## Target strain normal to the plane of Ba2AgSb (Heusler) via control of biaxial strain in the (110) plane

The question is at which biaxial strain in the (110) plane the strain normal to the plane of Ba2AgSb (Heusler) equals 0.3 %, to within 0.1 %. It is answered by PBE+D3(BJ) calculations carried out in CP2K 2026.2. Runs are available only at the following settings: -1, -0.5, +0.5 and +1 %.

The first run is made at +0.5 % and gives -0.3 %.

The current result is too low. It is known that a crystal that is stretched in a plane usually gets thinner across it. Accordingly, -0.5 % is chosen next. Result: 0.3 %. The result agrees with the target of 0.3 % within the tolerance. The search is complete after two runs.